**Finding the biaxial strain in the (0001) plane that gives WMoSeS3 (P3m1) the wanted mean nearest-neighbour distance**

The goal is a mean nearest-neighbour distance of 2.4385 Å for WMoSeS3 (P3m1), with a tolerance of 0.0010 Å, and the setting we vary is the biaxial strain in the (0001) plane. Each run is a PBE+D3(BJ) calculation in the unnamed code. The set of possible runs is limited to -1, 0, +1 and +2 %.

So first we try +1 %. That gives 2.4320 Å. The current value is too low. It is known that stretching a crystal usually moves its atoms apart. Following that, the next setting is +2 %, with a result of 2.4391 Å. So the result falls within the tolerance, and the search is finished after two runs.